## The share of Nb replaced by Hf at which Nb3B2 (P4/mbm) reaches a given lattice parameter a

To find the share of Nb replaced by Hf at which Nb3B2 (P4/mbm) has a lattice parameter a of 6.361 Å (within 0.010 Å), calculations were run with PET-OMat-S using UPET 0.3.1. The settings covered by the runs are 0, 16.7, 50, 83.3 and 100 %. No other settings can be checked with this data.

The first setting tried is 16.7 %, and the result is 6.277 Å. The value is below the target, and a single run does not show the direction to take. A second run at 0 % gives 6.233 Å.

A straight line through the last two runs reaches the target at about 49 %. The nearest available setting is 50 %, which gives 6.362 Å. This is within the tolerance, and the search ends after three runs.